Our task is to find a crystal. It should have a substitution energy of 2.538 eV, within 0.100 eV. The candidates are 11 sulfur-doped crystals, and we calculate them one by one with MACE-MPA-0+D3(BJ) in MACE. Earlier calculations give the change in volume per atom of each candidate. The table below lists these values.

| candidate | crystal structure | defect | change in volume (%) |
|---|---|---|---|
| YAl3N4 | P3m1 | S-doped, cell of 32 atoms | 3.5 |
| MgCl2 | CdI2 type | S-doped, +1% biaxial strain in the (0001) plane, cell of 54 atoms | 1.4 |
| MgZn4CdO6 | P3m1 | S-doped, cell of 36 atoms | 2.7 |
| SnSe2 | CdI2 type | S-doped, cell of 27 atoms | -0.9 |
| MgZn2O3 | Pmm2 | S-doped, cell of 48 atoms | 2.0 |
| Sc2InN3 | P-3m1 | S-doped, cell of 24 atoms | 4.2 |
| BiI | C2/m | S-doped, cell of 24 atoms | -2.4 |
| Sb2Te2Se | R-3m | S-doped, cell of 65 atoms | -0.2 |
| Sb2TeSe2 | R3m | S-doped, cell of 35 atoms | -0.9 |
| YScAl2N4 | R-3m | S-doped, cell of 32 atoms | 3.4 |
| In2CdSe4 | P-42m | S-doped, cell of 28 atoms | -0.7 |

For sulfur-doped crystals, a larger change in volume per atom mostly goes with a higher substitution energy. Earlier results show this. It helps us pick the next candidate.

The first candidate is S-doped BiI. Its substitution energy comes out as 0.703 eV. The target is higher than this. We move to a crystal with a larger change in volume per atom. That is S-doped MgCl2, at 1.4 %. The result is 2.549 eV. That is a match. The crystal meets the target of 2.538 eV, and the search ends after two runs.